For AuBr (P4_2/ncm), the question is at which biaxial strain in the (001) plane the electronic permittivity reaches 6.06, within 0.03. Calculations with PBE+D3(BJ) in VASP answer it one run at a time. The calculations can only be carried out at a fixed set of settings, namely -1.6, -0.8, 0, +0.8 and +1.6 %.

A first calculation at -0.8 % yields 6.47. The value is above the target, but from one run we cannot yet tell which way the setting should change. A second run at -1.6 % gives 6.62.

The last two points, joined by a straight line, suggest about +1.39 %. So the next run is at +1.6 %, the nearest setting, with a result of 6.07. The value now falls within the accepted range around the target, so the search is complete after three runs.